## Finding the biaxial strain in the (001) plane that gives Na2S (antifluorite) the wanted strain normal to the plane

Here the target is a strain normal to the plane of 1.12 % for Na2S (antifluorite), within 0.10 %, and the quantity we vary is the biaxial strain in the (001) plane. Calculations are done with r2SCAN in VASP 6.6.1. Keep in mind that calculations are available only at -1.6, -0.8, +0.8 and +1.6 %, so the answer has to be one of these settings.

At +1.6 %, the first calculation yields -0.93 %. So far the result is too low. Recall that a crystal that is stretched in a plane usually gets thinner across it. Following that, we try -0.8 % next and obtain 0.53 %. From the last two runs, a linear estimate gives roughly -1.77 %. The closest available choice is -1.6 %, where we find 1.10 %. That is close enough to the target of 1.12 %, and the search ends after three runs.